I am looking for a crystal among 12 crystals that contain molybdenum whose formation energy is −0.302 eV/atom, within 0.030 eV/atom. Each candidate is calculated in turn with MACE-MPA-0 in MACE 0.3.16.

The following table shows the volume per atom of the candidates, as obtained in earlier calculations.

```
candidate,structure,volume per atom (Å³)
FeMo3N4,P2/m,9.57
HfMo2N3,P-3m1,10.79
TaCrMo2N4,P3m1,9.97
RuMo2,I4/mmm,15.18
Pd4Mo,I4/m,15.29
Cr5Mo3,P4/mmm,13.37
TiCo3Ir3Mo,P-4m2,13.31
NiMo2,P-3m1,14.46
HfMoB4,Pmmm,9.37
TaMo2,Fmmm,16.49
ZrRuMo4N6,P3m1,10.32
VMo,Cmmm,14.72
```

Earlier results for crystals that contain molybdenum show that those with a larger volume per atom mostly have a higher formation energy. This guides the choice of the next candidate.

TaMo2 is calculated first and gives −0.099 eV/atom. The result is above the target. I turn to a crystal with a smaller volume per atom, VMo (14.72 Å³), which gives −0.102 eV/atom. Too high, so I pick TiCo3Ir3Mo, whose volume per atom is smaller at 13.31 Å³. Its result is −0.321 eV/atom. The search is complete after three runs, since this crystal is the one that was looked for.